**Matching a wanted mean nearest-neighbour distance within crystals that contain titanium**

We search 9 crystals that contain titanium for a mean nearest-neighbour distance of 2.1044 Å, within 0.0300 Å. Each candidate is calculated in turn with MACE-MPA-0 in MACE 0.3.16. The table below gives the known mean atomic mass of each candidate.

```
candidate	structure	mean atomic mass (u)
CaTi2PbO6	Cmcm	43.90
Ba4ZrHfTi2O12	I4/mmm	55.34
TiSnN2	R-3m	48.65
TiPbS3	Amm2	70.25
TiZn2Pt	Heusler	93.43
TiMn2SnO6	R3	37.24
Ti3CrN4	C2/m	31.45
Y2Ti4O9	R3	34.22
TiTa3	R-3m	147.68
```

Among crystals that contain titanium, earlier results link a higher mean atomic mass to a larger mean nearest-neighbour distance in most cases. This guides the search.

TiTa3 is calculated first. It gives 2.8496 Å.

This is too high. So a crystal with a lower mean atomic mass is next: Ba4ZrHfTi2O12, with a mean atomic mass of 55.34 u. It gives 2.1955 Å.

The last two results suggest, on a straight line, a mean atomic mass of about 42.48 u. So CaTi2PbO6 comes next, with 43.90 u. It gives 2.0948 Å.

This is the crystal that was sought.